Goal: the biaxial strain in the (010) plane that brings the in-plane stress of TiCl2F2 (Cmmm) to -1.247 GPa, within 0.200 GPa. Each run is a calculation with CHGNet 0.3.0+D3(BJ) in the chgnet package. Runs are possible only at the following settings: -1, -0.5, +0.5 and +1 %.

Starting at +0.5 %, the calculation gives 0.591 GPa. So far the result is too high. It is known that more stretching needs more tensile stress. That points to -0.5 % as the next setting, and it gives -0.710 GPa.

Linearly, the last two runs point to about -0.91 %. The run at -1 %, as close as the settings allow, gives -1.662 GPa. Between -1 % and -0.5 % the result passes the target of -1.247 GPa, but neither of these two neighbouring settings lands within the tolerance. The nearest result is -1.662 GPa, from -1 %. A straight-line estimate puts the target at about -0.78 %.